For VPt4Ge (P-6m2), we searched for the biaxial strain in the (0001) plane yielding a maximum atomic spin moment of 0.869 μB within 0.010 μB, with each run calculated at the LDA level in SIESTA. The crystal structures used in these calculations had previously been relaxed at the r2SCAN level. Runs can be carried out only at -2.4, -1.2, 0, +1.2 and +2.4 %, with no intermediate settings.

We began at +1.2 %, which yields 0.925 μB. The result lies above the target. Because the direction of change is not yet known, a second run at -1.2 % was performed, which gives 0.821 μB. A straight line through the last two runs reaches the target at about -0.1 %. The nearest available setting is 0 %, which gives 0.875 μB. The value is within the tolerance, which ends the search.